### Finding a crystal with a chosen band gap among crystals that contain lithium

Among 11 crystals that contain lithium, we search for one with a band gap of 4.071 eV within 0.200 eV, calculating each candidate separately with MS2 in VASP 6.6.1. All structures used here had first been relaxed with r2SCAN. Below, the table lists the mean atomic mass of each candidate, which is already known.

| candidate | mean atomic mass (u) |
|---|---|
| LiHS (Pmc2_1) | 13.3 |
| LiGaPdF6 (P-31c) | 33.0 |
| LiGaPdCl6 (P-31c) | 44.0 |
| Li13Sn5 (P-3m1) | 38.0 |
| LiVMnF6 (P4_2nm) | 25.2 |
| Li2Sn5 (P4/mbm) | 86.8 |
| Li4SiGeS6 (P1) | 26.7 |
| Li4TiCO6 (C2) | 15.3 |
| LiHS (Ama2) | 13.3 |
| LiAgBi2I8 (C2/m) | 129.0 |
| LiNi3Cu3Sn (Amm2) | 61.5 |

Earlier results for crystals that contain lithium show that those with a higher mean atomic mass mostly have a smaller band gap. This was used to guide the choice of the next candidate.

1. Starting with LiNi3Cu3Sn, the calculated band gap is 0.000 eV.
2. Too low, so a crystal with a lower mean atomic mass is tried: LiHS (Pmc2_1), at 13.3 u, which gives 4.158 eV.

This is within the tolerance, and the search ended after two runs with this crystal.